# Screening films with (001) faces that contain oxygen for a specified electron affinity

A crystal with an electron affinity of 6.1 eV, within 0.1 eV, was sought among 9 films with (001) faces that contain oxygen. The electron affinity was calculated for one candidate after another with PBEsol in VASP. The band gap of each candidate is known from earlier calculations and is listed below.

```
candidate       crystal structure    film  band gap (eV)
TiGeO4(001)               P-42_1m   5.9 Å          2.850
MnO2(001)                    Pnma   7.0 Å          0.326
ZnO(001)                rock salt   6.4 Å          0.720
RbTcO4(001)                I4_1/a   9.8 Å          3.610
Na2SO4(001)                  Fddd  15.4 Å          4.901
Y2HfO5(001)                  Cmcm  10.8 Å          3.144
LiInSi2O6(001)               C2/c   5.1 Å          1.319
BiAsO4(001)                I4_1/a   5.8 Å          2.670
RbReO4(001)                I4_1/a  16.2 Å          4.229
```

For films with (001) faces that contain oxygen, a larger band gap has been found in earlier results to go mostly with a smaller electron affinity. The choice was guided by this.

The first calculation was done for Na2SO4(001) and gave an electron affinity of 2.1 eV. To bring the result up, ZnO(001) was taken next, as its band gap of 0.720 eV is smaller. It gave 4.4 eV. Too low, so the search moved to a smaller band gap, choosing MnO2(001) at 0.326 eV. It gave 6.1 eV. The tolerance is met, so this is the crystal that was being looked for.